Calculations with HSE06 in the unnamed code, one candidate at a time, are used to find which of 8 crystals with the Heusler structure has a degree of spin polarisation near the Fermi level of 24 %, allowing 1 %. The table below lists the mean atomic mass of each candidate, which is already known.

```
candidate  mean atomic mass (u)
MnCo2Ge                      61
MnAlCu2                      52
FeCo2Pb                      95
MnAlNi2                      50
MnAlCo2                      50
Al2CoNi                      43
GaFeCo2                      61
CrCo2Ge                      61
```

Among crystals with the Heusler structure, the mean atomic mass and the degree of spin polarisation near the Fermi level tend to rise together in earlier results, so a higher mean atomic mass points to a higher degree of spin polarisation near the Fermi level. This helps decide where to look.

First in line is Al2CoNi, with a calculated degree of spin polarisation near the Fermi level of 22 %. Being too low, the result points towards a higher mean atomic mass, so MnAlNi2 is tried next. Its mean atomic mass is 50 u, and it yields 13 %. The result for MnAlNi2 moved away from the target, against the rule of thumb, so the mean atomic mass is evidently not all that counts. The search goes on. Since the value is below the target, the search moves to a crystal with a higher mean atomic mass, namely MnCo2Ge (61 u), which gives 24 %. The result sits close enough to the target to settle the matter, and the search ends with this crystal after three runs.